**Screening crystals of four elements for a target minimum direct gap**

I looked for a minimum direct gap of 4.40 eV, within 0.20 eV, among 15 crystals of four elements. Each candidate was calculated in turn, using DD-PBE0 in VASP. The structures were relaxed first, with r2SCAN. These calculations used them as they were.

Each candidate's mean atomic mass was already available:

```json
[
  {"candidate": "Al2Ga2SbAs3", "structure": "Amm2", "mean atomic mass (u)": 67},
  {"candidate": "Li4SiGeS6", "structure": "P1", "mean atomic mass (u)": 27},
  {"candidate": "Mg2GeSnO6", "structure": "R3", "mean atomic mass (u)": 34},
  {"candidate": "Mg2AlAuTe4", "structure": "I-42m", "mean atomic mass (u)": 98},
  {"candidate": "Al2Ga2SbP3", "structure": "Amm2", "mean atomic mass (u)": 51},
  {"candidate": "MgZnCd2Te4", "structure": "Amm2", "mean atomic mass (u)": 103},
  {"candidate": "ZrHfN2O", "structure": "I4mm", "mean atomic mass (u)": 63},
  {"candidate": "Ba2HfTiO6", "structure": "Fm-3m", "mean atomic mass (u)": 60},
  {"candidate": "SrCaSn2O6", "structure": "P4/mmm", "mean atomic mass (u)": 46},
  {"candidate": "AlInAsP", "structure": "R3m", "mean atomic mass (u)": 62},
  {"candidate": "Ba2TiPbO6", "structure": "Fm-3m", "mean atomic mass (u)": 63},
  {"candidate": "SrCaZr2O6", "structure": "P4/mmm", "mean atomic mass (u)": 41},
  {"candidate": "Ba2ZrTiO6", "structure": "Fm-3m", "mean atomic mass (u)": 51},
  {"candidate": "Cu4SiGeS6", "structure": "P1", "mean atomic mass (u)": 46},
  {"candidate": "Al4SeC2S", "structure": "I-4", "mean atomic mass (u)": 30}
]
```

For crystals of four elements, earlier results show a clear trend. A higher mean atomic mass usually means a smaller minimum direct gap. So I picked candidates with that in mind.

1. I started with Al2Ga2SbAs3, which gave 0.63 eV.
2. That is too low, so I picked a crystal with a lower mean atomic mass: Li4SiGeS6, at 27 u. It gave 4.39 eV.

This one fits, so I stopped here.